In-plane stress of SiGe2Sn3N8 (Pm) as a function of biaxial strain in the (001) plane

The biaxial strain in the (001) plane is varied until the in-plane stress of SiGe2Sn3N8 (Pm) equals 2.5 GPa to within 0.5 GPa. Each run is a calculation with PET-OMat-S in UPET. Calculations are available only at the following settings: -2, -1, +1 and +2 %.

At -1 %, the starting point, the calculation returns -2.3 GPa. At this stage the result is too low. It is known that more stretching needs more tensile stress. The search therefore moves to +2 %, where the calculated value is 4.3 GPa.

From the last two points, a linear estimate puts the target at roughly +1.2 %. Using +1 %, the nearest available setting, the calculation gives 2.2 GPa. This result is within the tolerance, and the search ends after three runs.